Mg3ZnSe2S2 (I4/mmm): steering its minimum direct gap with the strain along [100] under uniaxial stress

We look for the strain along [100] under uniaxial stress that gives Mg3ZnSe2S2 (I4/mmm) a minimum direct gap of 1.706 eV, within 0.003 eV, using r2SCAN calculations in VASP 6.6.1. All geometries had first been relaxed with PBE, a different method from the one used here. The available runs cover 0, +0.75, +1.5 and +2.25 % and nothing in between.

Starting from 0 %, the calculation gives 1.712 eV.

The search began at one boundary of the settings, where the value proved too high. Moving to the only side left, it tries +0.75 % and finds 1.705 eV. This lies close enough to the target to end the search.